We looked for the pressure at which the maximum atomic spin moment of Co2PtMo (I4/mmm) comes to 0.815 μB, give or take 0.008 μB. All runs were done with PBEsol in GPAW. Runs exist for 0, 2.5, 5, 7.5 and 10 GPa and for no other settings.

A first calculation at 0 GPa comes out at 0.943 μB.
An extreme setting was tried first. The value there is too high. Only one direction is left open. Setting 5 GPa is run next. It yields 0.857 μB.
From the last two runs, a linear estimate gives roughly 7.4 GPa. The next run is at 7.5 GPa, the nearest available, and gives 0.816 μB.
That is within the tolerance, so the search stops here.